Here we search for the biaxial strain in the (001) plane that gives BaTiO3 (P4mm) a mean nearest-neighbour distance of 2.0656 Å, within 0.0020 Å, using PBE in VASP. The choice is limited to -3.6, -2.4, -1.2 and 0 %, the only settings at which runs can be made.

A first run at -3.6 % gives 2.0545 Å.

The value is too low. Since stretching a crystal usually moves its atoms apart, the next setting to try is -2.4 %, which gives 2.0658 Å.

The result is within the tolerance, so no more runs are needed. The search took two runs.

Between the runs, exactly 2.0656 Å would lie at about -2.42 %, by interpolation.